# Search for a wanted minimum optical phonon frequency among crystals that contain bromine

Among 10 crystals that contain bromine, the task is to find one with a minimum optical phonon frequency of 95 cm⁻¹, within 2 cm⁻¹. The minimum optical phonon frequency is calculated with rVV10 in the unnamed code, one candidate at a time. Previous calculations provide the bulk modulus for all candidates, summarised here.

```
candidate	bulk modulus (GPa)
Ge2BrN (Pmn2_1)	28
C4S3Br4 (P-1)	15
Pb3I5Br (P3m1)	17
C5Br4 (P2_1/c)	14
SiH22C16Br6N2F2 (P-1)	14
NbBr3O (C2/m)	26
MnFePBr (Pmm2)	43
HgGe2Br6 (P-3m1)	22
CdGe2Br6 (P-3m1)	22
MgMnBr2Cl2 (C2/m)	23
```

For crystals that contain bromine, earlier results indicate that the minimum optical phonon frequency is mostly higher where the bulk modulus is higher. The choice of candidates follows this trend.

A first calculation for SiH22C16Br6N2F2 gives a minimum optical phonon frequency of 23 cm⁻¹.

That is too low. A candidate with a higher bulk modulus is needed, so MnFePBr (43 GPa) comes next and gives 95 cm⁻¹.

This is the crystal the search was looking for.